## Which biaxial strain in its plane gives BiSbS3 (single layer) the band gap we want?

At which biaxial strain in its plane does the band gap of BiSbS3 (single layer) reach 0.73 eV, to within 0.02 eV? Calculations with PBE in VASP 6.6.1 can answer that. The search is confined to 0, +1.5, +3 and +6 %, as these are the only settings at which runs can be made.

The search opens at 0 %, with a result of 0.84 eV. With the first run at a limit of the range and its value too high, the remaining candidates all lie on one side. Trying +1.5 % next gives 0.72 eV.

Close enough: the search is complete. Interpolated between the calculated points, the setting for exactly 0.73 eV comes to about +1.38 %.